### Workflow record: uniaxial stress of NbReSe2S2 (P-6m2) controlled by strain along [1-100] under uniaxial stress

Runs with r2SCAN+D3(BJ) in VASP 6.6.1 were made to find the strain along [1-100] under uniaxial stress at which NbReSe2S2 (P-6m2) had a uniaxial stress of 2.031 GPa, within 0.200 GPa. Runs were possible only at the following settings: -2, -1, +1 and +2 %.

A first calculation was made at −1 %. The result was −0.863 GPa. The current value was too low, and more stretching needs more tensile stress. Accordingly, +1 % was chosen as the next setting. Its run gave 0.909 GPa. A linear estimate from the last two runs put the target at about +2.3 %, so the next run was made at the nearest available setting, +2 %. It gave 2.027 GPa. The tolerance was met at this point, and the search ended.